# Progress on matching a set density among crystals that contain iridium

We have been working through 10 crystals that contain iridium to find one with a density of 8.55 g/cm³, within 0.40 g/cm³, by calculating the density of each candidate in turn with PBEsol in VASP 6.6.1.

The table below gives the mean atomic mass of each candidate, which was known before the search began.

\begin{tabular}{lrr}
\hline
candidate & structure & mean atomic mass (u) \\
\hline
CoIr3 & Cu3Au type & 158.9 \\
Al2Co3Ir3 & P-6m2 & 100.9 \\
Nb2NiIrSi2 & R-3m & 82.1 \\
Rh3IrSb4Se4 & R3 & 108.7 \\
Ti2Ta2NiIr5 & P4mm & 147.7 \\
NiIr5Si3Ge3 & Imm2 & 110.2 \\
Sc3IrC4 & Immm & 46.9 \\
CoIrGe2 & P2\_1 & 99.1 \\
NiIr3Si8 & Pmmm & 71.7 \\
CoNi2IrSi8 & R-3m & 49.4 \\
\hline
\end{tabular}

For crystals that contain iridium, previous results indicate that the density tends to be higher where the mean atomic mass is higher, and the choice of the next candidate followed this trend. For Sc3IrC4, the first candidate, the density turned out to be 6.81 g/cm³. With the value below the target, we moved to NiIr3Si8, whose mean atomic mass of 71.7 u is higher, and found 8.11 g/cm³. Drawing a straight line through the two most recent results points to a mean atomic mass of roughly 80.1 u. Among the candidates left, Nb2NiIrSi2 lies closest, at 82.1 u, and its calculation returned 8.37 g/cm³. With this result the sought crystal had been found, and no further candidates were examined.